Solution: choosing among crystals of space group P-4m2 by elastic constant C13

The task is to find, among 11 crystals of space group P-4m2, a crystal whose elastic constant C13 is 43.6 GPa to within 4.0 GPa. The elastic constant C13 is computed with LDA in SIESTA 5.4.2, one crystal after another.

From earlier calculations we have the following values of volume per atom for the candidates.

```
candidate,volume per atom (Å³)
Ge3Pb,26.8
In2BiAs,32.3
LiAgPbN2,14.6
LiAgSnN2,13.5
Ga2AsP,21.2
B2PN,8.5
LiAgGeN2,11.7
ZnCdO2,13.4
Pt2NCl,14.7
B2AsN,9.3
SnPbC2,17.1
```

What we know from crystals of space group P-4m2 is that a larger volume per atom tends to come with a lower elastic constant C13. The choice of candidates follows from this.

Our first candidate, SnPbC2, gives 78.3 GPa. The value exceeds the target, so Ga2AsP, with a larger volume per atom of 21.2 Å³, comes next and gives 56.0 GPa. That is too high, so the next candidate has a larger volume per atom: Ge3Pb, with 26.8 Å³. It gives 41.1 GPa. This is the crystal that meets the target of 43.6 GPa, so the search is complete.